There are 11 crystals that contain zirconium to choose from. We look for one with an elastic constant C44 of 101 GPa, within 3 GPa. The elastic constant C44 is calculated with PET-OMat-S+D3(BJ) in UPET, one candidate at a time. For each candidate, the volume per atom is already known from previous calculations. The table collects them.

```
candidate	structure	volume per atom (Å³)
ZrSi5N8	I-4	10.5
ZrHfSnSe6	P312	25.0
ZrHfSnSe6	P3m1	24.9
Zr2Pt2SiGe	R3m	19.0
ZrTiCo2Sb2	P-4m2	17.4
ZrPtSi	half-Heusler	18.6
ZrHf3Se8	P-3m1	24.3
ZrHfSn3Se5S5	P3m1	23.8
Zr3HfSe8	P-3m1	24.4
MgZrN2	R-3m	11.3
BaCaZr2O6	P4/mmm	14.4
```

Earlier data on crystals that contain zirconium help here. In these, the elastic constant C44 is mostly lower where the volume per atom is larger. This tells us which candidate to try.

The first calculation is for ZrHfSnSe6 (P3m1). It gives 13 GPa. Too low. We move to a smaller volume per atom and choose MgZrN2 (11.3 Å³). The result is 99 GPa. The result is close enough to the target. This crystal is the answer.